### The change in volume per atom of tantalum-doped crystals that contain silicon and a search for a target value

Among 15 tantalum-doped crystals that contain silicon, I look for one with a change in volume per atom of -0.87 %, allowing 0.10 % either way. Each candidate is calculated separately with SevenNet-l3i5 in SevenNet. From earlier calculations I already know the distance to the site's neighbours of each candidate:

| candidate | crystal structure | defect | mean distance to neighbours (Å) |
|---|---|---|---|
| SiGe | Pmma | Ta-doped, cell of 32 atoms | 2.529 |
| TiSi2O6 | C222 | Ta-doped, cell of 36 atoms | 1.865 |
| NbPt2Si3 | Pmc2_1 | Ta-doped, cell of 24 atoms | 2.757 |
| ZrHfTi2Si8 | Pm | Ta-doped, cell of 24 atoms | 2.747 |
| TiSiO4 | Cmmm | Ta-doped, cell of 24 atoms | 1.984 |
| W3MoSi8 | P2/m | Ta-doped, cell of 24 atoms | 2.658 |
| ScCuSi | P-62m | Ta-doped, cell of 27 atoms | 2.963 |
| CrSi2 | I4/mmm | Ta-doped, cell of 27 atoms | 2.582 |
| TiSi2 | Fddd | Ta-doped, cell of 36 atoms | 2.700 |
| TiSiC2 | P3m1 | Ta-doped, cell of 48 atoms | 2.041 |
| SiGe2Sn | P3m1 | Ta-doped, cell of 36 atoms | 2.514 |
| Ti3PtSi4 | Pm | Ta-doped, cell of 32 atoms | 2.695 |
| NbSiC2 | P3m1 | Ta-doped, cell of 36 atoms | 2.088 |
| MoSi2 | I4/mmm | Ta-doped, cell of 27 atoms | 2.655 |
| WSiC2 | P3m1 | Ta-doped, cell of 32 atoms | 2.100 |

For tantalum-doped crystals that contain silicon, earlier results suggest that the change in volume per atom is mostly smaller where the distance to the site's neighbours is larger. I let this guide the search. For Ta-doped CrSi2, the first crystal I calculate, the result is 3.17 %. Too high, so the next candidate should have a larger distance to the site's neighbours. I pick Ta-doped ScCuSi, with 2.963 Å, which gives -1.51 %. To bring the value up, I go to a crystal with a smaller distance to the site's neighbours: Ta-doped NbPt2Si3 (2.757 Å). It gives -0.10 %. After three runs, I end the search here. Going by the results so far and the rule I used to choose candidates, the crystal I am looking for should have a distance to the site's neighbours between 2.757 Å and 2.963 Å. None of the crystals I have not yet tried falls in that range. The closest I came was Ta-doped ScCuSi, with -1.51 %.